### Reaching a chosen transverse strain in Sc2AlN3 (P-3m1) by adjusting the strain along [0001] under uniaxial stress

For Sc2AlN3 (P-3m1), the strain along [0001] under uniaxial stress giving a transverse strain of -0.36 % within 0.05 % is sought through CHGNet 0.3.0+D3(BJ) calculations in the chgnet package. Within this study, simulations are restricted to -1.6, -0.8, +0.8 and +1.6 %.

We start at -0.8 % and obtain 0.23 %. At this stage the result is too high. It is known that a crystal that is stretched in one direction usually shrinks across it. The search therefore moves to +1.6 %, which yields -0.51 %. A straight line through the last two runs reaches the target near +1.11 %. The nearest available setting, +0.8 %, gives -0.25 %. No setting meets the tolerance. The target of -0.36 % lies between the results for the neighbouring settings +0.8 % and +1.6 %, yet neither is close enough. The closest is +0.8 %, with -0.25 %. A straight line between the two results reaches the target at about +1.14 %.